**Tuning the band gap of BN (P6_3/mmc) by biaxial strain in the (0001) plane**

This search looks for the biaxial strain in the (0001) plane at which BN (P6_3/mmc) has a band gap of 3.33 eV, within 0.02 eV. Each run uses vdW-DF-cx in SIESTA 5.4.2. Runs are available only at -2.4, -1.2, 0, +1.2 and +2.4 %.

Starting at +2.4 %, the calculation gives 2.88 eV. The starting setting was the most extreme one available. Its value fell short of the target. Settings on the far side do not exist, so the search moved the other way. With 0 %, the value is 3.10 eV.

The last two runs, joined by a straight line, point to about -2.5 %. The next run is at -2.4 %, the nearest setting. It gives 3.33 eV. No further runs are needed. The tolerance is met.